## Worked solution: matching the formation energy of BaCaAl8 (Cmmm) by choice of share of Al replaced by Ga

Question: for which share of Al replaced by Ga is the formation energy of BaCaAl8 (Cmmm) equal to −0.3687 eV/atom, within 0.0070 eV/atom? I settle it with calculations at the PBE level in CP2K. Runs are only possible at 0, 12.5, 50, 75 and 100 %.

My first calculation is at 0 %, and the result is −0.2077 eV/atom. Starting from the extreme setting gave a value that is too high, so I move inward to 50 %. The result is −0.3486 eV/atom. The direction was right, the step too small, so I try 75 % further on, which gives −0.3669 eV/atom. With this I have met the target of −0.3687 eV/atom after three runs.